**Finding the pressure that gives NiS (NiAs type) a chosen Drude plasma energy**

We want to know at which pressure the Drude plasma energy of NiS (NiAs type) reaches 4.738 eV, within 0.006 eV. We answer this with PBEsol calculations in VASP 6.6.1. Runs are available at 0, 5, 10 and 15 GPa and at no other settings.

The first run, at 0 GPa, gives 4.672 eV. With the starting setting at the edge of what is available and its result below the target, the search can only proceed in one direction. It moves to 5 GPa, where the calculation returns 4.696 eV.

Fitting a straight line through the last two runs, we expect the target near 13.8 GPa. The closest setting available is 15 GPa, and there the result is 4.791 eV. From the last two results, a linear estimate places the target at roughly 9.4 GPa. The run at 10 GPa, the nearest available setting, yields 4.735 eV. That meets the target: at 10 GPa the result is 4.735 eV, found after four runs.